The question is simple: for which biaxial strain in the (0001) plane does the density of ZnS (P6_3mc) come to 4.112 g/cm³, within a margin of 0.006 g/cm³? Calculations with Stillinger-Weber in LAMMPS supply the answer. The choice is limited, as the calculations can be carried out only at -0.8, 0, +0.8 and +1.6 %.

At 0 %, the starting point, the result is 4.096 g/cm³.

So far the value is too low. Since stretching a crystal usually lowers its density, the next setting to try is -0.8 %, which gives 4.124 g/cm³.

No available setting hits the target. The neighbouring settings -0.8 % and 0 % bracket 4.112 g/cm³, yet both miss it by more than the tolerance allows. The nearest result comes from -0.8 %, with 4.124 g/cm³. Interpolating linearly between them puts the target at roughly -0.46 %.